## GaInO3 (Cm): finding the strain along [010] under uniaxial stress for a given density

Find the strain along [010] under uniaxial stress that brings the density of GaInO3 (Cm) to 6.399 g/cm³ within 0.004 g/cm³. Calculations use PBEsol in VASP. We may carry out runs at -1.5, -0.75, 0, +0.75 and +1.5 % and at no intermediate or additional settings.

A first calculation at 0 % yields 6.417 g/cm³.

The current result is too high. Given that stretching a crystal usually lowers its density, +1.5 % is the sensible next choice, and it yields 6.379 g/cm³.

A linear estimate from the last two runs puts the target near +0.71 %. We take the closest setting, +0.75 %, and obtain 6.397 g/cm³.

This is within the tolerance of the target, so the search ends here.